We want the strain along [0001] under uniaxial stress at which InN (wurtzite) has a volume per atom of 15.543 Å³, give or take 0.005 Å³. The runs below use PET-MAD-S 1.6 in UPET. For this one, runs can be done at -1.5, -1, -0.5 and 0 % and nowhere in between.

I started at -1 %, which gives 15.479 Å³. The value so far is too low. Since stretching a crystal usually gives it more volume, the next setting to try is 0 %, and that gives 15.545 Å³. That meets the target within the tolerance, and the search ends here.